Question: at which biaxial strain in the (0001) plane does the Fermi velocity of ScNbC2 (R-3m) reach 5.38 ×10⁵ m/s, within 0.01 ×10⁵ m/s? Calculations with PBEsol in SIESTA answer it. Only the settings -1, -0.5, 0, +0.5 and +1 % are available for runs.

Starting at 0 %, the result is 5.34 ×10⁵ m/s. This is too low, and one run does not show which way to go. A second run at -0.5 % gives 5.38 ×10⁵ m/s. This lies within the tolerance of the target, so no further run is needed. Total: two runs.